The aim is to locate the biaxial strain in the (001) plane for which the mean nearest-neighbour distance of Cu5Ag4Sn2Sb (Cm) comes to 2.70 Å within 0.01 Å, using PBEsol in VASP. Keep in mind that the available settings are limited to -4.5, -3, -1.5 and 0 %.

The first run, at 0 %, gives 2.74 Å. At this point the result is too high. We know that stretching a crystal usually moves its atoms apart, so the search moves to -1.5 %, and that run gives 2.73 Å. Continuing in the same direction to -4.5 %, since the previous step did not go far enough, gives 2.67 Å. Following a linear estimate based on the last two runs, the target lies near -3.0 %. The nearest available choice, -3 %, gives 2.70 Å. That is within the tolerance of the target, so the search stops here.